## La2SnPbO6 (R-3): setting the density by biaxial strain in the (0001) plane

The aim is to find the biaxial strain in the (0001) plane at which the density of La2SnPbO6 (R-3) reaches 7.22 g/cm³, to within 0.01 g/cm³. Calculations with PBEsol in Quantum ESPRESSO are used for this. The choice of setting is confined to -1, 0, +1 and +2 %.

Starting at -1 % gives 7.41 g/cm³. The value so far is too high. Since stretching a crystal usually lowers its density, the next setting is +1 %, which gives 7.22 g/cm³. That meets the target of 7.22 g/cm³ within the tolerance, and the search stops after two runs.